We searched among 11 crystals that contain tin for one with a minimum direct gap of 0.624 eV, within 0.030 eV, calculating the minimum direct gap of one candidate at a time with LDA (VWN) in FLEUR. All crystal structures had been relaxed beforehand with r2SCAN+D3(BJ).

The mean atomic mass of each candidate was already known and was listed in the table below.

| candidate | mean atomic mass (u) |
|---|---|
| PtSnS4 (C2/m) | 73.67 |
| GeSn2Se6 (P-31m) | 87.10 |
| SnI4 (P-43m) | 125.26 |
| PtSnSe2S2 (P2/m) | 89.31 |
| CdSnO2 (P4mm) | 65.78 |
| MgSn5O6 (P4mm) | 59.49 |
| ZrSnSeS3 (P3m1) | 64.18 |
| SnO (Pmn2_1) | 67.35 |
| HfSnS4 (P3m1) | 70.91 |
| Hf2Sn2SeS7 (P3m1) | 74.82 |
| SnS2 (P6_3mc) | 60.94 |

Earlier data on crystals that contain tin showed a higher mean atomic mass mostly paired with a smaller minimum direct gap. The next candidate was chosen with this in mind.

The search started with CdSnO2. Its minimum direct gap was 0.981 eV.

Since the last result was too high, a candidate with a higher mean atomic mass was taken. For GeSn2Se6 (87.10 u), 0.627 eV was obtained.

The value was close enough to 0.624 eV, and the search stopped with this crystal.